Which of 12 crystals that contain lanthanum has a formation energy of -2.79 eV/atom, within 0.10 eV/atom? To answer this, the formation energy is calculated with PBEsol in GPAW for one candidate after another.

The following table gives the mean nearest-neighbour distance of the candidates, based on earlier calculations.

| candidate | structure | mean nearest-neighbour distance (Å) |
|---|---|---|
| LaPd2Ge2 | I4/mmm | 2.67 |
| LaLuBiSb | R3m | 3.09 |
| LaLu4Sc3S12 | Pm | 2.59 |
| NaLaMg4P4 | P2/m | 2.64 |
| La2CuS4 | I4/mmm | 2.53 |
| LaAlGa2S6 | P4/mmm | 2.57 |
| LiLaAg2 | P4/mmm | 3.08 |
| La2CuPdSi4 | Amm2 | 2.60 |
| LaVGe4 | F222 | 2.76 |
| CaLa2CrO6 | R-3 | 2.04 |
| LaLu2ScS6 | Pmn2_1 | 2.61 |
| La2TiZnO6 | P4/mmm | 2.07 |

Among crystals that contain lanthanum, a larger mean nearest-neighbour distance has mostly gone together with a higher formation energy in earlier results, and the search uses this to choose the next candidate.

1. The first candidate is LaAlGa2S6, and its formation energy comes out at -0.56 eV/atom.
2. That is too high. A candidate with a smaller mean nearest-neighbour distance is needed, so CaLa2CrO6 (2.04 Å) comes next and gives -2.94 eV/atom.
3. A linear estimate puts the target at a mean nearest-neighbour distance of about 2.07 Å. Of the remaining crystals, La2TiZnO6 comes closest with 2.07 Å, and its calculation gives -2.93 eV/atom.
4. This is too low, so the next candidate has a larger mean nearest-neighbour distance: La2CuS4, whose mean nearest-neighbour distance is 2.53 Å. It gives -1.62 eV/atom.

After four runs, the search ends without a match. The results so far, together with the rule that guided the search, place the wanted crystal at a mean nearest-neighbour distance between 2.07 Å and 2.53 Å. None of the remaining candidates falls in that range. The closest result was that of La2TiZnO6, at -2.93 eV/atom.